The aim is to find, among 8 aluminium vacancies in crystals that contain sulfur, one with a defect formation energy of 2.106 eV to within 0.100 eV. Candidates are calculated one after another using PET-OMat-S in UPET.

For each candidate, the outward shift of the neighbours is known from earlier calculations and is given here.

```
candidate,crystal structure,defect,mean outward shift of neighbours (Å)
Al2CuS4,–,"Al vacancy (4-fold site), sheet, cell of 27 atoms",-0.078
Al2S3,Cc,"Al vacancy (site 2 of 2), cell of 29 atoms",-0.268
AlInS3,P6_3/mmc,"Al vacancy, cell of 29 atoms",0.014
Al5CuS8,F-43m,"Al vacancy (6-fold site), cell of 27 atoms",0.028
Al5AgS8,F-43m,"Al vacancy (6-fold site), cell of 27 atoms",0.030
Al2SeS,–,"Al vacancy (next to 1 Al and 3 S), sheet, cell of 35 atoms",-0.619
AlGaS3,Cm,"Al vacancy (4-fold site), cell of 29 atoms",-0.053
Ca4Al6SO12,I-43m,"Al vacancy, cell of 45 atoms",0.091
```

Guided by earlier results for aluminium vacancies in crystals that contain sulfur, in which a larger outward shift of the neighbours mostly came with a higher defect formation energy, the search picks its candidates accordingly.

Calculation begins with the Al vacancy in Al5CuS8, which gives 4.928 eV. Too high a result leads to the Al vacancy in Al2S3, a candidate with a smaller outward shift of the neighbours (-0.268 Å). The calculation gives 2.041 eV. The result matches the target of 2.106 eV within the tolerance, so this is the crystal that was looked for.